### Crystals that contain aluminium: selection by effective electron mass

Sought: a crystal, out of 10 crystals that contain aluminium, whose effective electron mass is within 0.1 mₑ of 0.6 mₑ. Method: GLLB-SC. Program: GPAW. One candidate per run. The calculations used structures previously relaxed with PBEsol. Table: band gap of the candidates, from earlier calculations.

```
candidate	structure	band gap (eV)
GaAlN2	R3m	4.35
AlGa3P4	P-43m	2.59
Al3GaSb3As	Cm	1.05
KAlSiO4	P6_3	8.65
AlGa2InO6	P-3m1	4.34
AlB2BiO6	C2	7.08
GaAl3N4	I-42m	5.47
SrAlSiH	P3m1	1.45
AlF3	R-3c	13.52
Al2InBN4	P-42m	3.40
```

Earlier results for crystals that contain aluminium show that those with a larger band gap mostly have a larger effective electron mass. This guides the choice of candidates. First, GaAl3N4 is calculated, giving 0.3 mₑ. This is too low, so a crystal with a larger band gap is next: KAlSiO4, with a band gap of 8.65 eV. It gives 0.5 mₑ. This is within the tolerance of the target, so this crystal is the one sought.